**Screening crystals of four elements by effective hole mass**

Target: an effective hole mass of 1.75 mₑ, within 0.07 mₑ. Candidates: 11 crystals of four elements. I calculate them one by one with PBE, in Quantum ESPRESSO 7.5. From previous calculations, the candidates have the following minimum direct gaps:

```
candidate   structure  minimum direct gap (eV)
HgWTeO6       P-42_1m                      2.4
RbKLa2Se4        C2/m                      2.4
VAlCd4O8         P2/m                      0.4
Na2TaNbO6        P4/m                      2.3
Hf2SiGeO8        Cmm2                      2.6
Sc4Al2GaN7       I4mm                      0.4
Li2AlGaO4      C222_1                      3.9
ZrHf2SiSe8         Cm                      0.7
AlGa4As4P          Cm                      0.7
Bi2AsPO8           C2                      3.6
ScNbSn2O6        Amm2                      2.5
```

For crystals of four elements, I know from earlier results that the effective hole mass is mostly larger when the minimum direct gap is larger. I pick candidates accordingly.

1. Starting with ZrHf2SiSe8: 1.46 mₑ.
2. That is below the target. Next is Na2TaNbO6, with a larger minimum direct gap of 2.3 eV. Result: 1.71 mₑ.

The search ends with Na2TaNbO6: 1.71 mₑ.